# Finding the biaxial strain in the (001) plane that gives BaTiO3 (Amm2) the wanted volume per atom

This page tracks a search: what biaxial strain in the (001) plane brings the volume per atom of BaTiO3 (Amm2) to 13.77 Å³, to within 0.01 Å³? The calculations use SevenNet-l3i5 in SevenNet 0.13.0. We can run the calculations only at 0, +0.5, +1 and +1.5 %.

Starting at 0 %, we obtain 13.57 Å³. The current value is too low. Physics tells us that stretching a crystal usually gives it more volume. On that basis we pick +1 % next and get 13.77 Å³. That is within the tolerance, so no further runs are needed.